Which of 12 films that contain antimony has an ionisation energy of 4.638 eV, within 0.070 eV, is examined here with r2SCAN+D4 in VASP 6.6.1, the ionisation energy being calculated for one candidate at a time. The calculations were carried out on structures that had already been relaxed with PBEsol. The following table lists the candidates together with their band gap, taken from earlier calculations.

| candidate | crystal structure | film | band gap (eV) |
|---|---|---|---|
| BiSb3Te4Se2(010) | Cm | 4.2 Å | 1.54 |
| SrZn2Sb2(10-11) | P-3m1 | 13.8 Å | 0.51 |
| B10Sb2P3N5(11-20) | – | 7 Å, Sb at the surface | 0.70 |
| GaIn2Sb3(100) | I-4m2 | 9.0 Å | 0.73 |
| In4SbPN2(100) | – | 8 Å, Sb at the surface | 1.27 |
| InAlSb2(11-20) | P3m1 | 8.9 Å | 1.25 |
| GaIn2SbAs2(11-20) | P3m1 | 4.3 Å | 1.63 |
| In2SbAs(110) | – | 9 Å, Sb at the surface | 0.92 |
| GaInSb2(100) | Pmn2_1 | 8.9 Å | 1.20 |
| KCdSb(100) | P4/nmm | 11.9 Å | 0.48 |
| AlGa4Sb5(11-20) | R3m | 8.7 Å | 0.79 |
| Rb3Sb(0001) | P6_3/mmc | 22.3 Å | 0.52 |

Earlier results for films that contain antimony show that those with a larger band gap mostly have a higher ionisation energy. This trend was used to guide the choice of candidates. Calculation of Rb3Sb(0001) as the first candidate yields 2.070 eV. This result is too low, so a crystal with a larger band gap is taken next: GaIn2SbAs2(11-20), with a band gap of 1.63 eV. It gives 5.248 eV. Linear estimation based on the previous two results points to a band gap of about 1.42 eV. Accordingly, BiSb3Te4Se2(010), with 1.54 eV, is calculated next, giving 4.988 eV. To lower the result, a crystal with a smaller band gap is selected: In4SbPN2(100) (1.27 eV). Its calculation yields 5.261 eV. For In4SbPN2(100), the result departs from the target rather than approaching it, which shows that the band gap does not fully determine the outcome. The search proceeds. To lower the result, a crystal with a smaller band gap is selected: In2SbAs(110) (0.92 eV). Its calculation yields 4.655 eV. This crystal is therefore the one that was sought, and the search was concluded after five runs.